Finding the biaxial strain in the (010) plane that gives YSc2In3N6 (C2/m) a chosen band gap

The biaxial strain in the (010) plane is varied for YSc2In3N6 (C2/m). The aim is a band gap of 1.82 eV, with a tolerance of 0.01 eV. FLEUR computes each run with PBEsol. The search is limited to the settings 0, +0.5, +1 and +1.5 %.

The first run is at +1.5 %. It gives 1.66 eV.

An extreme setting was tried first. The value there is too low. Only one direction is left open. Setting +0.5 % is run next. It yields 1.82 eV. The target of 1.82 eV is met within the tolerance. The search stops here.